Using UPET 0.3.1 with PET-OMat-S, we calculate the surface energy of 14 films that contain manganese one at a time, until one reaches 0.43 J/m² within 0.08 J/m². Earlier calculations give the mean nearest-neighbour distance of each candidate, listed below.

| candidate | crystal structure | film | mean nearest-neighbour distance (Å) |
|---|---|---|---|
| NaMnP(100) | P4/nmm | 7.5 Å | 2.506 |
| MnCdTe2(100) | Pmn2_1 | 6.9 Å | 2.727 |
| VMnBi2(11-20) | P-3m1 | 6.3 Å | 2.787 |
| MnAl2FeSn2(001) | P-4m2 | 12.0 Å | 2.595 |
| MnZn2Au(110) | P4/mmm | 5.9 Å | 2.689 |
| MnFeP2(010) | Pmn2_1 | 15.5 Å | 2.261 |
| Mn3Pt(0001) | P6_3/mmc | 6.0 Å | 2.524 |
| MnTe(10-10) | NiAs type | 11.0 Å | 2.805 |
| Mn2NiAu(110) | P4/mmm | 6.3 Å | 2.558 |
| MnZnSO(11-20) | P3m1 | 5.5 Å | 2.043 |
| MnSi(001) | P2_13 | 4.5 Å | 2.348 |
| Mn4Cu(10-11) | R-3m | 6.4 Å | 2.357 |
| MnW(010) | Cmmm | 6.4 Å | 2.552 |
| V2MnCoSb2(11-20) | R3m | 8.3 Å | 2.429 |

Guiding the search is a trend seen earlier in films that contain manganese, whose members with a larger mean nearest-neighbour distance mostly show a lower surface energy.

A first run on MnAl2FeSn2(001) yields 0.71 J/m². Above target, so we choose a larger mean nearest-neighbour distance. MnZn2Au(110) (2.689 Å) gives 1.08 J/m². The result of MnZn2Au(110) moved away from the target, against the rule of thumb, so mean nearest-neighbour distance is not all that counts. The search continues. With the result too high, we turn to MnTe(10-10), which has a larger mean nearest-neighbour distance (2.805 Å). Result: 0.38 J/m². The search is therefore over: this crystal meets 0.43 J/m².